**Finding the pressure that sets the mean nearest-neighbour distance of TiMoN2 (P-6m2)**

The target is a mean nearest-neighbour distance of 2.1452 Å for TiMoN2 (P-6m2), with a tolerance of 0.0010 Å. The pressure is varied, and each setting is calculated with PET-OMat-S in UPET 0.3.1. Only the values 0, 3, 6 and 9 GPa can be sampled in the calculations.

The search begins at 0 GPa, which gives 2.1546 Å. The value is too high at this point. We moved to 3 GPa, since pressure usually brings the atoms closer together. The new value is 2.1486 Å. A straight line through the last two runs reaches the target at about 4.7 GPa. The nearest available setting is 6 GPa, which gives 2.1429 Å. The search stops here with no result within the tolerance. The neighbouring settings 3 GPa and 6 GPa bracket the target of 2.1452 Å. The closer one is 6 GPa, at 2.1429 Å. A linear estimate between them puts the target at about 4.8 GPa.